## Progress report: pressure and the lattice parameter b of Al2CoNi (P2_1)

For Al2CoNi (P2_1), I want to know at which pressure the lattice parameter b equals 4.5610 Å to within 0.0050 Å. I run UPET with PET-OMat-S at a series of settings to find out. I can only run calculations at the following settings: 0, 3, 6 and 9 GPa.

My first calculation was at 0 GPa. The result is 4.6006 Å.

The value so far was too high. Since pressure usually shortens the lattice parameters, I moved to 6 GPa, on the side this points to, and obtained 4.5462 Å.

Drawing a straight line through the last two results, I estimate the target at roughly 4.4 GPa. I ran the closest available setting, 3 GPa, and got 4.5722 Å.

The search stops here without success. Between the neighbouring settings 3 GPa and 6 GPa, the result passes the target of 4.5610 Å, but neither of them comes within the tolerance. Of the two, 3 GPa is closer, giving 4.5722 Å. Linear interpolation between their results puts the target at about 4.3 GPa.